Finding the number of layers at which WMoO4 (Cm) reaches a target band gap

The band gap of WMoO4 (Cm) should come to 0.831 eV, within 0.020 eV. Calculations in the unnamed code with PBE+D3(BJ) show at which number of layers this happens. Runs are possible only at 1, 2, 3 and 5 layers.

We start at 2 layers and get 0.968 eV.

The value lies above the target, and a single point gives no direction. We therefore try 5 layers and get 0.840 eV. With 0.840 eV at 5 layers, the search ends after two runs.